Calculations with PBE in Quantum ESPRESSO 7.5 were used to establish the pressure at which ZnCd4HgS6 (Cm) attained a band gap of 0.88 eV, with a tolerance of 0.01 eV. The grid of settings comprised 0, 1, 2, 3 and 4 GPa only.

The search began at 2 GPa, where the value was 0.82 eV. As the first result lay below the target and its dependence on the setting was not yet known, the next run was made at 1 GPa. This gave 0.79 eV. A straight line through the last two runs reached the target at about 4.0 GPa. The nearest available setting was 4 GPa, which gave 0.88 eV. The value was within the tolerance, and the search was complete after three runs.